Our task is to locate the share of Sc replaced by Ga that brings the volume per atom of Sc2O3 (R-3c) to 9.73 Å³, within 0.09 Å³, by means of PBEsol calculations in Quantum ESPRESSO 7.5. Calculations are available only at the following settings: 0, 25, 50, 75 and 100 %.

At 50 %, the initial run gives 10.58 Å³. The value exceeds the target, but one run does not tell us which way to proceed. We therefore try 100 %, which gives 9.73 Å³. The result is within the tolerance, so the target of 9.73 Å³ is met and no further runs are needed.